A mean nearest-neighbour distance of 2.7355 Å, within 0.0300 Å, is looked for among 14 crystals that contain antimony. Candidates are calculated singly with PBEsol in the unnamed code.

The table below gives the known mean atomic mass of every candidate.

| candidate | mean atomic mass (u) |
|---|---|
| LiLuRhSb (F-43m) | 102 |
| Ag2BiSbO4 (C2) | 76 |
| AlSb (rock salt) | 74 |
| Ga3BSb2N2 (Pm) | 61 |
| Al2SbAs (P4/mmm) | 63 |
| Ga4Bi3Sb (P-43m) | 128 |
| K2BiSbO4 (C2) | 59 |
| Zn2Sn2Sb3P (C2) | 96 |
| Zn2Si2Sb3As (C2) | 78 |
| Cd2BiSbO6 (R3) | 65 |
| CdSbO3 (R3) | 56 |
| LiYbRhSb (F-43m) | 101 |
| PtSb (NiAs type) | 158 |
| AlIn6Sb7 (R3) | 112 |

Previous calculations on crystals that contain antimony mostly show a larger mean nearest-neighbour distance for those with a higher mean atomic mass. The search was guided accordingly.

The search is started with Cd2BiSbO6. Its mean nearest-neighbour distance is found to be 2.0915 Å.

With the result below the target, Ga4Bi3Sb is calculated next, as its mean atomic mass of 128 u is higher. This yields 2.6962 Å.

The result is below the target. PtSb, whose mean atomic mass is higher (158 u), is calculated next, and 2.7500 Å is obtained.

With this, the sought crystal is found, and no further candidates were calculated.